This memo tracks a search: for SnO2 (single layer), what strain along the line at right angles to a shortest lattice vector under uniaxial stress brings the band gap to 2.603 eV within 0.010 eV? Each run uses PBEsol in VASP 6.6.1. The choice is restricted to the settings we can actually run, which are -1, 0, +1 and +2 %.

At +1 %, the first result is 2.672 eV.

Too high so far. One run is not enough to know which way to go, so a second one at 0 % follows, giving 2.740 eV.

From the last two runs, a linear estimate lands at about +2.0 %. The closest setting we can use is +2 %. Result: 2.602 eV.

The search ends here, since this is within the tolerance. Total: three runs.